The question here is which of 15 crystals of space group R-3m has an elastic constant C13 of 103.7 GPa, within 6.0 GPa. The elastic constant C13 was calculated with PET-MAD-S 1.6 in UPET, for one candidate at a time. From earlier calculations, the volume per atom of each candidate is known. We list these values here.

<table>
<tr><th>candidate</th><th>volume per atom (Å³)</th></tr>
<tr><td>HfNbV4</td><td>15.780</td></tr>
<tr><td>Sc3In2N5</td><td>11.781</td></tr>
<tr><td>TaNb6C7</td><td>11.335</td></tr>
<tr><td>GaInN2</td><td>10.982</td></tr>
<tr><td>ZrMoSi2</td><td>17.347</td></tr>
<tr><td>CuBiBr4</td><td>28.560</td></tr>
<tr><td>NaN3</td><td>14.348</td></tr>
<tr><td>Zn6As3P</td><td>19.500</td></tr>
<tr><td>Sr3Bi2O8</td><td>16.966</td></tr>
<tr><td>Zr4HfN5</td><td>12.066</td></tr>
<tr><td>NaAgCl2</td><td>21.889</td></tr>
<tr><td>YSc4N5</td><td>11.915</td></tr>
<tr><td>Cd2SeS</td><td>21.524</td></tr>
<tr><td>Ta3NbC4</td><td>11.156</td></tr>
<tr><td>Cd5TeS4</td><td>21.593</td></tr>
</table>

The choice is guided by earlier results for crystals of space group R-3m: those with a larger volume per atom mostly have a lower elastic constant C13. The first candidate is Sc3In2N5, whose elastic constant C13 comes out as 90.8 GPa. Since the result is too low, we moved to a smaller volume per atom and calculated GaInN2 (10.982 Å³), obtaining 99.9 GPa. This crystal is the one we were looking for, and the search ends here.